### Volume per atom of NiIrSi2 (Pmn2_1) as a function of biaxial strain in the (001) plane

This section describes a search for the biaxial strain in the (001) plane that brings the volume per atom of NiIrSi2 (Pmn2_1) to 13.965 Å³, within 0.040 Å³. All runs use PBE in VASP 6.6.1. The set of admissible settings is restricted to -3, -1.5, 0, +1.5 and +3 %.

At 0 %, the starting point, the calculation returns 13.536 Å³. At this stage the result is too low. It is known that stretching a crystal usually gives it more volume. The search therefore moves to +3 %, where the calculated value is 13.965 Å³. This result is within the tolerance, and the search ends after two runs.